## Finding a suitable mean nearest-neighbour distance among crystals of space group I4/mmm

Among 9 crystals of space group I4/mmm, we search for one whose mean nearest-neighbour distance equals 2.7265 Å to within 0.0300 Å. Each candidate is calculated in turn with PBEsol in VASP. The following table gives the mean atomic mass, already available for all candidates.

```
candidate	mean atomic mass (u)
KRh2P2	61.37
LiTi2	34.22
TiSn2N2O	54.88
NbAs2	80.92
ScAg2	86.90
VCo3	56.94
Sr3Hf2O7	60.99
Pb3Se2S	135.27
Ti2Ta3C5	69.86
```

The choice of candidates is guided by earlier results for crystals of space group I4/mmm, in which a higher mean atomic mass usually came with a larger mean nearest-neighbour distance.

A first calculation on KRh2P2 yields 2.5297 Å.

This is too low, so a crystal with a higher mean atomic mass is chosen next: NbAs2, with a mean atomic mass of 80.92 u. It gives 2.7514 Å.

Since this result falls within the tolerance, this is the crystal that was sought, found after two runs.